We look for the biaxial strain in the (001) plane that gives TaMnAlRu (F-43m) a density of 11.10 g/cm³, within 0.01 g/cm³, using vdW-DF-cx calculations in VASP. You may choose from -1.5, -1, -0.5 and 0 %, and no other settings are possible.

The search begins at 0 %, which gives 10.92 g/cm³. So far the result is too low, and it is known that stretching a crystal usually lowers its density. The search therefore continues with -1 % and obtains 11.04 g/cm³. The last two runs, joined by a straight line, point to about -1.50 %. At -1.5 %, the nearest setting available, the result is 11.09 g/cm³. That is close enough to 11.10 g/cm³ to lie within the tolerance, so the search stops after three runs.